A crystal of the required ionisation energy among single layers

The target was an ionisation energy of 8.142 eV, with a tolerance of 0.090 eV, and the candidates were 13 single layers. Each run used SCAN in GPAW 26.7.0 and covered a single candidate. We took the crystal structures as previously relaxed with PBEsol.

The band gap of each candidate was already known from earlier calculations and is listed below.

```
candidate    band gap (eV)
BiSbI6                 2.5
HfTiSe2S2              0.9
CrCl3                  3.1
SbI3                   2.4
ZrHfS4                 1.4
SnSeO4                 3.8
Sb2As2Te3S3            0.3
Sc2Sb2Te3S3            1.0
TiSn2S6                0.9
BiI3                   2.8
SnSe2                  1.0
GaIn2S3                2.5
GeP                    1.9
```

For single layers, earlier results indicated that a larger band gap mostly went with a higher ionisation energy. We used this to choose among the candidates.

For the first candidate, Sc2Sb2Te3S3, the calculation gave 5.227 eV.

The last value fell short of the target, so SnSeO4, with its larger band gap of 3.8 eV, was calculated next, giving 8.184 eV.

With the value inside the tolerance around the target of 8.142 eV, this crystal was the answer, found after two runs.